Which of 8 single layers has an ionisation energy of 5.39 eV, within 0.03 eV? We calculate the ionisation energy with SCAN in VASP 6.6.1, one candidate at a time.

The band gap of each candidate is known from earlier calculations and is listed below.

```
candidate,band gap (eV)
GaN,2.617
BiSbTeSe2,0.981
AlN,3.427
CdCl2,4.609
HfPtSe4,0.600
BeAl2S4,2.225
BN,5.218
PtTe2,0.788
```

Among single layers, earlier results suggest that the ionisation energy is mostly higher when the band gap is larger. The search makes use of this trend.

For AlN, the first candidate, the calculated ionisation energy is 5.57 eV.

Since the result is above the target, we look for a smaller band gap. GaN, at 2.617 eV, gives 5.57 eV.

Too high. The next choice is BeAl2S4, with a smaller band gap of 2.225 eV, and it yields 5.38 eV.

The search ends here, as this crystal matches what we were looking for.